Crystals of three elements: selection by minimum direct gap

The 13 crystals of three elements considered here are calculated one at a time with revPBE in GPAW 26.7.0, until one gives a minimum direct gap of 1.212 eV within 0.100 eV. The calculations start from structures relaxed beforehand with PBE. The candidates and their known mean atomic masses are listed here.

| candidate | mean atomic mass (u) |
|---|---|
| In2Si2O7 (C2/m) | 36 |
| MgTiO3 (C2/m) | 24 |
| GaInP2 (P3m1) | 62 |
| Li5AuCl6 (R3) | 37 |
| Si2GeN4 (P2_1/m) | 26 |
| CaLiAs (P-62m) | 41 |
| HfSiC2 (P3m1) | 58 |
| Y2CdSe4 (spinel) | 87 |
| Sr4Bi2O (I4/mmm) | 112 |
| Ga3InO6 (R3) | 42 |
| Sr2TiO4 (I4/mmm) | 41 |
| GaCuS2 (I-42d) | 49 |
| MgTi2O5 (Cmc2_1) | 25 |

In earlier results for crystals of three elements, those with a higher mean atomic mass have mostly shown a smaller minimum direct gap. The search makes use of this.

1. Starting with Si2GeN4, one obtains 3.699 eV.
2. The result exceeds the target. The next candidate is therefore Y2CdSe4, whose mean atomic mass is higher at 87 u, and it yields 0.698 eV.
3. The result falls short of the target. The next candidate is therefore GaInP2, whose mean atomic mass is lower at 62 u, and it yields 0.606 eV.
4. Contrary to the rule of thumb, GaInP2 lies further from the target, which shows that the mean atomic mass is not all that counts. With the result below the target, Ga3InO6 follows, having a mean atomic mass of 42 u, which is lower. Its result is 2.064 eV.
5. The straight line through the two most recent results meets the target at a mean atomic mass of about 54 u. Nearest of the rest is HfSiC2, at 58 u, with a result of 1.241 eV.

As the value meets the target of 1.212 eV within the tolerance, the search ends with this crystal.